We searched among 11 crystals that contain titanium for one with a longitudinal speed of sound of 8.557 km/s, within 0.200 km/s, calculating the longitudinal speed of sound of one candidate at a time with PET-OMAD-S in UPET.

The known mean atomic mass of each candidate is given below.

```
candidate   structure  mean atomic mass (u)
Ti2TaSi6         C222                    49
Ti4MoN5          R-3m                    36
Ti2NbCN2         I4mm                    38
TiPtSiGe           Pm                    86
HfTi2Mo3N6       P3m1                    54
K2TiAs2          Ibam                    55
Zr3TiN4         Pm-3m                    47
Ti4Ta3VC8        C2/m                    55
Ti2TaBi        P4/mmm                   121
Ti2WCN2          P3m1                    53
Ti5SeS3            Cm                    46
```

The choice was guided by earlier results for crystals that contain titanium: among them, a higher mean atomic mass mostly came with a lower longitudinal speed of sound.

A first run was made for Ti2TaSi6, giving 7.059 km/s. Since the value was below the target, the search moved to a lower mean atomic mass with Ti4MoN5, at 36 u, which gave 8.584 km/s. This crystal fell within the tolerance, so the search was complete after two runs.